# Screening carbon-doped crystals for a target substitution energy

We have 11 carbon-doped crystals and want the one whose substitution energy is 3.753 eV, give or take 0.090 eV. Each candidate is calculated separately with PBEsol in Quantum ESPRESSO 7.5.

Here are the changes in volume per atom of the candidates, taken from calculations done before:

```
candidate  crystal structure                     defect  change in volume (%)
YScInN3                   Cm  C-doped, cell of 24 atoms                  0.97
V2N                    P-31m  C-doped, cell of 27 atoms                  0.38
GaInN2                  P3m1  C-doped, cell of 36 atoms                  0.45
SiSn7                  P-43m  C-doped, cell of 32 atoms                 −2.84
WMo3N4                  Fmm2  C-doped, cell of 24 atoms                  0.18
Sc3ZrN4                Pm-3m  C-doped, cell of 32 atoms                  0.64
Sc3InN4                 R-3m  C-doped, cell of 32 atoms                  0.68
TiMoN2                 P-3m1  C-doped, cell of 36 atoms                  0.44
ZrHfN2                P4/nmm  C-doped, cell of 32 atoms                  0.51
ZrHfTiN3                Imm2  C-doped, cell of 30 atoms                  0.53
ScN                rock salt  C-doped, cell of 32 atoms                  0.73
```

What helps in picking candidates is that, for carbon-doped crystals, earlier results mostly pair a larger change in volume per atom with a higher substitution energy.

The calculation for C-doped GaInN2, the first candidate, gives 3.401 eV. To bring the value up, the next candidate needs a larger change in volume per atom. That is C-doped ScN, with 0.73 %, which gives 4.187 eV. Drawing a straight line through the last two points, the target sits near a change in volume per atom of 0.58 %. The closest remaining crystal is C-doped ZrHfTiN3, at 0.53 %, which gives 1.770 eV. The result is below the target, so I moved to a crystal with a larger change in volume per atom, namely C-doped Sc3InN4 (0.68 %). That gives 3.669 eV. So this crystal is the one, found after four runs.